For ReO3 (ReO3 type), the strain along [001] under uniaxial stress is sought at which a volume per atom of 13.598 Å³ is obtained, with a tolerance of 0.020 Å³. All runs were carried out with PBE in SIESTA. Runs can be carried out at -1, 0, +1 and +2 % and at no other settings.

At 0 %, a value of 13.554 Å³ is obtained. Because stretching a crystal usually gives it more volume, and the current value is too low, the search was moved to +2 %. There, 13.789 Å³ was obtained.

The target lies between the results at 0 % and +2 %, so the next calculation is carried out at +1 %, giving 13.671 Å³. The search was ended without a match. Although 13.598 Å³ lies between the results of 0 % and +1 %, adjacent in the set of available settings, both deviate by more than the tolerance. The nearest value, 13.554 Å³, was obtained with 0 %, and interpolation places the target at about +0.4 %.